This entry finds the biaxial strain in the (10-10) plane at which the band gap of AlGaIn2O6 (R3) reaches 1.74 eV, within 0.03 eV. Calculations with PBEsol in the unnamed plane-wave code supply each value. Runs are possible at 0, +1.5, +3 and +4.5 % only.

The first run, at 0 %, gives 2.06 eV. The first result, from a setting at the end of the range, lies above the target. The remaining settings all lie on one side, and the search picks +1.5 % from them. This run returns 1.92 eV.

The last two runs, joined by a straight line, point to about +3.4 %. The search takes +3 %, the nearest available, and obtains 1.73 eV. With this result inside the tolerance, the search concludes after three runs.